From a set of 14 films that contain cobalt, a crystal with a net spin moment per atom of 0.608 μB, allowing a deviation of 0.050 μB, is to be found. Each candidate is calculated individually in GPAW 26.7.0 at the PBEsol level. Below, each candidate is listed with its density of states near the Fermi level from earlier calculations.

```
candidate       crystal structure                     film  DOS within 0.2 eV of the Fermi level (states/eV per atom)
Co4Rh(010)                   Immm                    7.0 Å                                                        1.3
Co2Si(001)                   Pnma                    3.5 Å                                                        1.1
CoCu4(100)                   C2/m                   11.0 Å                                                        0.8
FeCo3Si4(001)                   –   9 Å, Fe at the surface                                                        0.7
CoNiPt(110)                  I4mm                    9.3 Å                                                        1.3
Al3Co5Pt2(110)                  –  10 Å, Pt at the surface                                                        1.0
CoSi(110)               CsCl type                    9.7 Å                                                        0.6
Co3Ni(110)                 P4/mmm                    6.9 Å                                                        1.2
Co6Ir(10-11)                  R-3                   12.5 Å                                                        1.4
ZrCo2Sn(110)              Heusler                    8.8 Å                                                        0.7
CoCu(100)                  P4/nmm                    7.1 Å                                                        0.9
CoNiPd2(110)                 Pmm2                    6.4 Å                                                        1.3
Co2Cu(10-10)                P-3m1                    8.5 Å                                                        0.9
Al2Fe3Co5(110)                  –  10 Å, Al at the surface                                                        0.6
```

In earlier results for films that contain cobalt, the net spin moment per atom is mostly larger when the density of states near the Fermi level is higher. The selection of candidates is based on this.

A first calculation is made for CoCu4(100), yielding 0.293 μB. A higher density of states near the Fermi level is sought in the next candidate because the last result lies below the target. This leads to Al3Co5Pt2(110), with 1.0 states/eV per atom, which gives 0.474 μB. Drawing a straight line through the last two points, the target should sit near a density of states near the Fermi level of 1.1 states/eV per atom. Co2Si(001) is nearest among those left, with 1.1 states/eV per atom, and comes out at 0.641 μB. The search ends here, since this crystal reaches the target of 0.608 μB within the tolerance after three runs.